### Selecting from crystals that contain oxygen by their minimum direct gaps

This section searches 14 crystals that contain oxygen for a crystal with a minimum direct gap of 3.84 eV, to within 0.20 eV. Each candidate in turn is calculated in SIESTA with BLYP. Values of the formation energy, known from earlier calculations, are available for all candidates and are gathered below.

```
candidate	formation energy (eV/atom)
W2MoO9 (P-3m1)	-2.233
Hf3SiO8 (Cmmm)	-3.298
ZrTiO4 (P-4m2)	-3.334
ZrHfPb2O6 (P4mm)	-2.764
Li3PO4 (Pmn2_1)	-2.438
ZnIn4CdO8 (F-43m)	-1.525
MgZnIn4O8 (F-43m)	-1.757
PbTiO3 (Amm2)	-2.492
Li3VO4 (Pmn2_1)	-2.613
LaTaO4 (P2/c)	-3.558
YTaO4 (P2/c)	-3.592
MgZn2O3 (P6_3mc)	-2.080
SrHfSi3O9 (P-6c2)	-3.125
NaLiTa2O6 (R32)	-2.896
```

Within crystals that contain oxygen, earlier results show the minimum direct gap mostly falling as the formation energy rises, so that a higher formation energy points to a smaller minimum direct gap. This guides the selection. For ZnIn4CdO8, the first candidate, the calculation gives 0.85 eV. With the last value too low, ZrHfPb2O6 is taken next, as its formation energy (−2.764 eV/atom) is lower. The calculation yields 2.75 eV. The linear estimate from the last two results is a formation energy of about −3.475 eV/atom. Closest to this among those left is LaTaO4 at −3.558 eV/atom, giving 3.97 eV. The search ends here. For LaTaO4 the value is 3.97 eV, close enough to 3.84 eV, and three runs were made in all.